To find which of 15 crystals that contain indium reaches a minimum direct gap of 1.13 eV (within 0.10 eV), candidates were run one by one with LDA in CP2K.

Below are the candidates with their mean nearest-neighbour distance, obtained in earlier calculations.

```
candidate,structure,mean nearest-neighbour distance (Å)
Al2GaIn2P5,Cm,2.3797
AlIn2P3,P3m1,2.4325
AlIn3N4,P3m1,2.0389
AlIn2Sb2P,I-4m2,2.6048
Al2GaInN4,P-42m,1.9301
AlIn2Sb3,P3m1,2.7148
AlIn2N3,P3m1,2.0044
ScAlIn2O6,P-6m2,1.9852
AlGaInSb3,Imm2,2.6656
InPO4,Pnma,1.6232
Sc2InN3,I4/mmm,2.1947
Al2InSb3,I-4m2,2.6712
Al5InN6,C2/m,1.9827
AlIn3N4,Cm,2.0088
KInSe2,I4/mcm,2.7953
```

Earlier results for crystals that contain indium show that those with a larger mean nearest-neighbour distance mostly have a smaller minimum direct gap. This guides the choice of candidates. First up is Al5InN6, at 3.26 eV. With the result too high, the search moves to Al2InSb3, whose mean nearest-neighbour distance is 2.6712 Å, a larger value. It yields 0.93 eV. Linear estimate from the last two results: a mean nearest-neighbour distance of about 2.6121 Å. The closest candidate left is AlIn2Sb2P, at 2.6048 Å, which yields 0.25 eV. Against expectation, AlIn2Sb2P lands further from the target. Mean nearest-neighbour distance alone does not decide the outcome, and the search goes on. With the result too low, the search moves to Al2GaIn2P5, whose mean nearest-neighbour distance is 2.3797 Å, a smaller value. It yields 1.55 eV. On a linear estimate, the target corresponds to a mean nearest-neighbour distance of about 2.4524 Å. Running AlIn2P3, the closest remaining candidate at 2.4325 Å, gives 1.13 eV. That matches the target of 1.13 eV, and the search ends after five runs.